Using CHGNet 0.3.0+D3(BJ) in the chgnet package, I searched for the pressure at which Rb12IBr10Cl (C2/m) has a density of 4.648 g/cm³, to within 0.040 g/cm³. The available runs cover 0, 1.5, 3 and 4.5 GPa and nothing in between.

The run at 0 GPa comes out at 3.866 g/cm³. With the value too low, I used what is known from physics: pressure raises the density. That pointed me to 3 GPa, and the run gave 4.424 g/cm³. By a linear estimate from the last two runs, the target lies near 4.2 GPa. I run the closest available setting, 4.5 GPa, and get 4.636 g/cm³. That is within the tolerance, so I ended the search here after three runs.